This entry searches for the strain along [11-20] under uniaxial stress at which Sr3P2O8 (R-3m) has a band gap of 6.461 eV, within 0.005 eV. All runs use r2SCAN in VASP 6.6.1. Runs are available only at -1, 0, +1 and +2 %.

At 0 %, the first run gives 6.436 eV. The result is too low. One point does not give a direction. So the next run is at +1 %, giving 6.398 eV. A straight line through the last two runs reaches the target at about -0.7 %. The nearest setting available is -1 %. It gives 6.464 eV. That is close enough to 6.461 eV. Search done after three runs.

Each run from the text above is listed here in the order it was done.

```
strain (%)  band gap (eV)
0                   6.436
1                   6.398
-1                  6.464
```